## Selecting among crystals that contain tungsten by band gap

Among 10 crystals that contain tungsten, we seek one with a band gap of 1.94 eV, allowing a deviation of 0.07 eV. Each candidate is calculated separately with B3LYP, using VASP. Structural relaxation was done in a separate, earlier step with PBEsol, and the values here were computed on the resulting structures.

For every candidate, the mean atomic mass is known in advance and is listed in the following table.

\begin{tabular}{lrr}
\hline
candidate & structure & mean atomic mass (u) \\
\hline
Ca2WMoO8 & I-4 & 40.66 \\
InCuW2O8 & C2/c & 56.17 \\
WMoO6 & P4cc & 46.97 \\
WO3 & P2\_1/c & 57.96 \\
ScCuW2O8 & C2/c & 50.35 \\
WS3 & P4/ncc & 70.00 \\
WMoO6 & P-1 & 46.97 \\
WMo3O12 & P1 & 41.48 \\
WMoO6 & P2\_1/m & 46.97 \\
Co2WSiO7 & Cm & 40.16 \\
\hline
\end{tabular}

In earlier results for crystals that contain tungsten, a smaller band gap mostly appears together with a higher mean atomic mass, and the search used this relation to decide which candidates to calculate.

The search begins with WO3, and the calculation gives 3.22 eV. Since the value lies above the target, the search moves to a higher mean atomic mass and takes WS3 (70.00 u), which yields 1.98 eV. With this the search ended, since this crystal meets the target of 1.94 eV, after two runs in total.